The task is to find, among 14 crystals of 5 elements, one whose band gap is 4.21 eV, within 0.20 eV. Candidates are calculated one after another with r2SCAN in VASP.

From earlier calculations, the mean nearest-neighbour distance of each candidate is already known:

<table>
<tr><th>candidate</th><th>structure</th><th>mean nearest-neighbour distance (Å)</th></tr>
<tr><td>Al8SiCS2N4</td><td>Amm2</td><td>2.01</td></tr>
<tr><td>RbKSn8P6O24</td><td>R3</td><td>1.72</td></tr>
<tr><td>Ba4Y2ScAlSe10</td><td>Cm</td><td>2.77</td></tr>
<tr><td>AlGa2In2SbAs4</td><td>Cm</td><td>2.51</td></tr>
<tr><td>CsK3P2O6F2</td><td>Pmn2_1</td><td>1.90</td></tr>
<tr><td>BaSrZrNbO6</td><td>F-43m</td><td>2.21</td></tr>
<tr><td>Zn3Cd6HgTe8Se2</td><td>C2</td><td>2.69</td></tr>
<tr><td>LaTiAlPbO6</td><td>P4/nmm</td><td>2.07</td></tr>
<tr><td>SrCaZrNbO6</td><td>F-43m</td><td>2.18</td></tr>
<tr><td>Sr2Ti2P2OF2</td><td>I4/mmm</td><td>2.35</td></tr>
<tr><td>ZrTiSnPbO6</td><td>Imm2</td><td>2.02</td></tr>
<tr><td>HfSiGeSnO8</td><td>I-4</td><td>1.78</td></tr>
<tr><td>AlGaIn2AsN3</td><td>Amm2</td><td>2.07</td></tr>
<tr><td>Mg2SiGeSn2O10</td><td>Cm</td><td>1.89</td></tr>
</table>

Earlier results for crystals of 5 elements show that those with a larger mean nearest-neighbour distance mostly have a smaller band gap. We use this to guide the choice.

For Mg2SiGeSn2O10, the first crystal calculated, the band gap is 2.77 eV. Because the result is too low, RbKSn8P6O24 is calculated next. Its mean nearest-neighbour distance of 1.72 Å is smaller, and it yields 4.11 eV. The value is within the tolerance, so the search ends with this crystal after two runs.